# Search among crystals of space group Immm that contain nitrogen for a crystal with a given density of states near the Fermi level

I want to find, among 11 crystals of space group Immm that contain nitrogen, one with a density of states near the Fermi level of 0.238 states/eV per atom, within 0.005 states/eV per atom. I compute the candidates one after another with PBEsol in VASP.

For each candidate the mean nearest-neighbour distance is available from earlier calculations and is listed here.

```
candidate   mean nearest-neighbour distance (Å)
Hf3BN2                                     2.29
ZrTi2N3                                    2.12
Th2CoN3                                    2.11
Zr2HfN3                                    2.25
ZrNb4N5                                    2.18
Ti2VCN2                                    2.08
Ti2TaN3                                    2.11
Ti3Mo2N5                                   2.09
Zr2Ti3N5                                   2.14
Zr2Hf2TiN5                                 2.22
ZrRu2N3                                    2.11
```

In earlier results for crystals of space group Immm that contain nitrogen, the ones with a larger mean nearest-neighbour distance have mostly shown a lower density of states near the Fermi level. This guides which candidate I try next.

I start with Ti3Mo2N5. Its density of states near the Fermi level comes out as 0.414 states/eV per atom. With the result above the target, I go to a larger mean nearest-neighbour distance and calculate Zr2Hf2TiN5 (2.22 Å). It gives 0.330 states/eV per atom. The value is above the target. I move to Hf3BN2, whose mean nearest-neighbour distance is larger (2.29 Å), and obtain 0.236 states/eV per atom. With this crystal the target is met, and I end the search after three runs.